We seek the biaxial strain in its plane at which the ionisation energy of PbSeO3 (single layer) equals 7.179 eV to within 0.004 eV. The calculations use PBE0@PBE as implemented in GPAW. Relaxation of the crystal structures had been carried out earlier, with PBEsol. Runs are limited to -1.5, 0, +1.5 and +3 %, and no intermediate settings are available.

Starting at +1.5 %, we obtain 7.204 eV. The value exceeds the target. Since one run alone does not indicate the direction, we try +3 % next and obtain 7.242 eV. Drawing a straight line through the two most recent points gives about +0.5 % for the target. The closest setting we can use is 0 %, and it yields 7.176 eV. With this, the target of 7.179 eV is met within the tolerance, and the search stops here.